### Biaxial strain in the (110) plane needed for a given minimum direct gap in Ba2ZrTiO6 (P4mm)

We search for the biaxial strain in the (110) plane that brings the minimum direct gap of Ba2ZrTiO6 (P4mm) to 4.08 eV. The tolerance is 0.01 eV. All runs use HSEsol in VASP 6.6.1. The geometries used here were relaxed with PBEsol first. The settings available for runs are -3, -2, -1 and 0 %, and no others.

First run: at 0 %, the value is 3.97 eV. The first run sat at the edge of the available settings. Its value came out too low. All remaining candidates lie on one side, and -1 % is next. It yields 3.99 eV.

The last change was in the right direction. It was too small, so -2 % comes next. It yields 4.03 eV. Drawing a straight line through the last two results gives about -3.2 %. The nearest setting we can use is -3 %. There the value is 4.08 eV. With 4.08 eV at -3 %, the target is met after four runs.